# Crystals that contain hafnium with a prescribed band gap

Among 13 crystals that contain hafnium, one with a band gap of 3.1 eV, within 0.2 eV, is sought. Candidates are calculated one at a time with r2SCAN in VASP. The calculations start from structures relaxed earlier with PBE. For all candidates, the mean atomic mass is known in advance:

```
candidate  structure  mean atomic mass (u)
Hf3SnO8        P-4m2                 65.18
Sr2HfPbO6       I4/m                 65.69
ZrHf2C3         Cmcm                 80.71
SrCaHf2O6     P4/mmm                 58.07
ZrHf3N4         Cmmm                 85.34
Zr3HfO8         Pmm2                 48.35
ZrHfPb2O6     P4/mmm                 78.01
HfTiVN3         Imm2                 53.22
Hf2WMoO10         Cm                 56.91
HfTaV4          R-3m                 93.87
MgHf2O5         Cmcm                 57.66
HfTiO4        P2_1/c                 48.39
HfWC            Pnma                124.78
```

Since earlier results for crystals that contain hafnium mostly pair a higher mean atomic mass with a smaller band gap, the search is steered accordingly.

1. For Sr2HfPbO6, the first candidate, the band gap comes out as 2.6 eV.
2. This result is too low, so a crystal with a lower mean atomic mass is taken next: SrCaHf2O6, with a mean atomic mass of 58.07 u. It gives 4.2 eV.
3. Drawn through the last two results, a straight line meets the target at a mean atomic mass of about 63.31 u. Nearest among those left is Hf3SnO8, at 65.18 u. It yields 3.0 eV.

With this value inside the tolerance, the search is complete after three runs.